I search for the strain along [001] under uniaxial stress that gives ZrPtS4 (C2/m) a band gap of 0.348 eV, within 0.004 eV. The runs use rVV10 in the unnamed code. I can run the calculations at -1.6, -0.8, 0, +0.8 and +1.6 % and at no other settings.

I start at 0 % and get 0.375 eV.

The value lies above the target. To find the direction, I add a run at +1.6 %, which gives 0.348 eV. This meets the target 0.348 eV within the tolerance, so no further runs are needed.